The task is to find, among 12 crystals that contain niobium, one with a formation energy of -1.069 eV/atom within 0.050 eV/atom. The formation energy is calculated with PBE+D3(BJ) in VASP, candidate by candidate. For each candidate, the volume per atom from earlier calculations is listed below.

| candidate | structure | volume per atom (Å³) |
|---|---|---|
| Nb2SeS3 | R3m | 19.1 |
| NbBi2SbBr2 | P-6m2 | 25.9 |
| NbSbI | P3m1 | 25.3 |
| NbVW2S8 | Pmm2 | 17.5 |
| NbSbAs2I2 | P-6m2 | 28.0 |
| NbWTe4 | Cm | 24.7 |
| Nb3SeS5 | Cm | 18.9 |
| Nb2PdS3O3 | Cm | 15.7 |
| KNbSb2O6 | P4mm | 15.8 |
| NbSn3Se4S4 | P3m1 | 22.2 |
| Ti2NbWS8 | P-6m2 | 18.1 |
| NbInP2Br2 | P2/m | 24.3 |

For crystals that contain niobium, earlier results link a larger volume per atom mostly to a higher formation energy. The next candidate is chosen accordingly. NbSbAs2I2 comes first and gives -0.131 eV/atom. This is too high, so next is a crystal with a smaller volume per atom: Nb2SeS3, with 19.1 Å³. It gives -1.088 eV/atom. The target of -1.069 eV/atom is met, and the search ends with this crystal.